For TiAlWC (P-6m2), the goal is a density of 8.378 g/cm³, with a tolerance of 0.005 g/cm³. The setting to vary is the strain along [1-100] under uniaxial stress, and each run is a PET-MAD-S 1.6 calculation in UPET 0.3.1. The available runs cover -1, -0.5, 0, +0.5 and +1 % and nothing in between.

We start at 0 % and obtain 8.403 g/cm³.

It is known that stretching a crystal usually lowers its density. With the current value too high, the search moves to +0.5 % and obtains 8.379 g/cm³. With the target reached within the tolerance, no further runs are needed. In total the search took two runs.